**Finding the strain along [100] under uniaxial stress that gives CsGeI2Br (Pmmm) a set mean nearest-neighbour distance**

The task: find the strain along [100] under uniaxial stress that gives CsGeI2Br (Pmmm) a mean nearest-neighbour distance of 3.147 Å, within 0.001 Å. We calculate with PBE in VASP. Only a fixed set of settings is available: -2, -1, 0, +1 and +2 %.

At 0 % the calculation gives 3.151 Å. Here stretching a crystal usually moves its atoms apart. Our result is too high, so -2 % is the sensible next step. It yields 3.143 Å. We draw a straight line through the last two results. It hits the target near -1.0 %. We run at -1 %, the closest setting, and get 3.147 Å. At -1 % we get 3.147 Å. That meets the target, after three runs in total.